This study searches for the share of Pd replaced by Ir that brings the longitudinal speed of sound of Pd (fcc) to 5.72 km/s, to within 0.06 km/s, using PET-OMAD-S calculations in UPET. Runs can be performed at 0, 25, 50, 75 and 100 %, and at no settings in between.

The search begins at 0 %, with a result of 4.53 km/s. The opening run sat at one end of the available settings, and the value it produced was too low. The remaining candidates all lie on one side, so 25 % comes next. Its result is 4.87 km/s. The direction was correct, but the step fell short. Continuing to 75 % gives 5.22 km/s. Moving on in the same direction, the next run at 100 % yields 5.68 km/s, as the previous step was not large enough. This is within the tolerance of the target, so the search ends here.